### A target longitudinal speed of sound among crystals that contain gallium

Question: which of 9 crystals that contain gallium has a longitudinal speed of sound of 6.030 km/s, within 0.090 km/s? The longitudinal speed of sound is calculated with PET-OMat-S in UPET, one candidate at a time. For all candidates, the mean atomic mass is already available:

| candidate | mean atomic mass (u) |
|---|---|
| GaFeCo2 (Heusler) | 60.9 |
| Sc3Ga5N8 (P3m1) | 37.2 |
| Al3Ga3As5P (P3m1) | 58.0 |
| AlGaIn4P6 (Pm) | 61.8 |
| Al3Ga3SbAs5 (P3m1) | 65.5 |
| Sc3Al3Ga2Ru (P-62m) | 50.7 |
| GaPb2SbO6 (P4/mmm) | 70.2 |
| ScGa2InB4N8 (C2) | 28.4 |
| AlGa2B2P5 (R3m) | 34.3 |

Earlier results for crystals that contain gallium show that those with a higher mean atomic mass mostly have a lower longitudinal speed of sound. This guides the choice.

Starting with AlGaIn4P6, the calculation gives 5.149 km/s. To raise the result, the next crystal has a lower mean atomic mass: Sc3Al3Ga2Ru, 50.7 u, giving 6.000 km/s. Sc3Al3Ga2Ru meets the target of 6.030 km/s with 6.000 km/s, after two runs.